Screening of crystals that contain mercury for a specified formation energy

To find which of 12 crystals that contain mercury reaches a formation energy of -1.347 eV/atom to within 0.070 eV/atom, candidates were calculated in turn using PBE+U as implemented in VASP 6.6.1. The candidates are listed below together with their known mean atomic masses.

| candidate | mean atomic mass (u) |
|---|---|
| RbCoHg3F9 (P-6c2) | 65.51 |
| MnHgO2 (P6_3/mmc) | 71.88 |
| NaVHgO4 (Cmcm) | 48.36 |
| Eu2NiHg10 (I4/mmm) | 182.19 |
| V3FeHgO10 (C2/m) | 37.95 |
| Cr2HgO5 (Cmcm) | 48.07 |
| K2NiHgF6 (Fm-3m) | 45.15 |
| FeHgF4 (I4/mcm) | 55.40 |
| VMn3Hg2O8 (P-1) | 53.21 |
| EuCd2Hg2 (P4_2/mnm) | 155.59 |
| Cr3Hg2O8 (P4bm) | 52.70 |
| Eu2Zn3Hg6 (R-3c) | 154.87 |

In earlier results for crystals that contain mercury, the mean atomic mass and the formation energy mostly rise together, and this relation guided which candidate came next.

Starting with VMn3Hg2O8, the calculation gives a formation energy of -1.706 eV/atom. The result lies below the target, and the search moves to a higher mean atomic mass. For MnHgO2 (71.88 u) the calculation yields -1.373 eV/atom. Its result meets the target of -1.347 eV/atom within the tolerance, which identifies it as the crystal sought.